**Finding a wanted density of states near the Fermi level among films with (100) faces that contain platinum**

This search asks which of 9 films with (100) faces that contain platinum reaches a density of states near the Fermi level of 0.86 states/eV per atom, within 0.02 states/eV per atom. The density of states near the Fermi level is computed for a single candidate at each step, with r2SCAN in the unnamed code.

Earlier calculations give the mean nearest-neighbour distance of each candidate, listed below.

```
candidate             crystal structure                    film  mean nearest-neighbour distance (Å)
Ta8Pt(100)                       I4/mmm                  14.4 Å                                2.793
PtSi(100)                          Pnma                  13.9 Å                                2.389
Ti2NiPtSi2(100)                  Pmn2_1                   3.7 Å                                2.401
Ni5Pd5Pt2Si5Ge3(100)                  –  8 Å, Pt at the surface                                2.318
Al2Pt(100)                       I4/mcm                  15.2 Å                                2.574
Pt6Si3GeSn2(100)                      –  8 Å, Sn at the surface                                2.467
Co3Pd2PtO6(100)                       –  13 Å, O at the surface                                1.864
PtRu3(100)                         Imm2                   8.1 Å                                2.576
Al6CuPt2(100)                    I4/mmm                   8.3 Å                                2.480
```

Among films with (100) faces that contain platinum, a larger mean nearest-neighbour distance has mostly gone with a higher density of states near the Fermi level in earlier results, which helps us decide what to try.

Our first calculation is for Al2Pt(100), and it gives a density of states near the Fermi level of 0.39 states/eV per atom. That is too low, so the next candidate should have a larger mean nearest-neighbour distance: Ta8Pt(100), with 2.793 Å. It gives 0.87 states/eV per atom. Ta8Pt(100) gives 0.87 states/eV per atom, which meets the target of 0.86 states/eV per atom. We needed two runs to get there.